**Selecting from crystals that contain gallium by formation energy**

We search 12 crystals that contain gallium for one with a formation energy of -0.617 eV/atom to within 0.090 eV/atom, running MACE-MPA-0 calculations in MACE one candidate at a time. The table below lists the mean nearest-neighbour distance for every candidate, taken from earlier calculations.

| candidate | structure | mean nearest-neighbour distance (Å) |
|---|---|---|
| Al2GaSbP2 | P3m1 | 2.4216 |
| GaCu3O3 | R32 | 1.8871 |
| Mg2Al3GaO8 | Cm | 1.9200 |
| YGa3N4 | P-6m2 | 2.0752 |
| AlGa4InP6 | P3m1 | 2.4068 |
| GaCd2AgSe4 | I-42m | 2.5498 |
| AlGa2In2N5 | R-3m | 2.1696 |
| Y3Ga2N5 | R-3m | 2.3228 |
| ScAl2GaN4 | P3m1 | 1.9409 |
| GaIn3As4 | P-43m | 2.5846 |
| YAl3Ga2N6 | Cm | 1.9357 |
| Mg3Zn3Al3GaO12 | Cm | 1.9431 |

We let earlier results for crystals that contain gallium guide the choice. In those, the ones with a larger mean nearest-neighbour distance mostly have a higher formation energy. First up is Mg2Al3GaO8. Its formation energy is -2.735 eV/atom. The value falls short, so we look for a larger mean nearest-neighbour distance. GaCd2AgSe4 has 2.5498 Å and gives -0.554 eV/atom. This is close enough, so the search ends with this crystal after two runs.